Looking through crystals that contain gallium for the right volume per atom

Using UPET 0.3.1 with PET-OMAD-S, I went through 8 crystals that contain gallium one at a time to find one with a volume per atom of 10.799 Å³, within 0.200 Å³.

Each candidate's mean atomic mass is already available. The list:

| candidate | structure | mean atomic mass (u) |
|---|---|---|
| AlGa2In2P5 | I-4m2 | 55.09 |
| GaBSbP3 | P3m1 | 49.20 |
| GaP | WC type | 50.35 |
| Ga2CuAgSe4 | I-4 | 78.34 |
| AlGa2In2P5 | Cm | 55.09 |
| GaIn3AsN3 | Amm2 | 66.39 |
| Ga6Sb2As3P | Cm | 76.47 |
| GaCuO2 | R-3m | 41.32 |

Earlier results for crystals that contain gallium show that those with a higher mean atomic mass mostly have a larger volume per atom as well. That guides which candidate to try. Candidate 1 is AlGa2In2P5 (I-4m2), with a volume per atom of 22.214 Å³. Too high. Going to a lower mean atomic mass, I picked GaCuO2 (41.32 u), which gives 10.909 Å³. That is the one. Finished after two runs.